The task is to find the biaxial strain in the (0001) plane at which CaPb2I6 (P3m1) has a density of 5.372 g/cm³, to within 0.007 g/cm³. The calculations use PBE+D3(BJ) in GPAW 26.7.0. For this question, results exist at -0.75, 0, +0.75 and +1.5 % only.

At 0 %, the starting point, the result is 5.459 g/cm³. The value so far is too high. Since stretching a crystal usually lowers its density, the next setting to try is +1.5 %, which gives 5.373 g/cm³. Since this lies within the tolerance, the search is finished.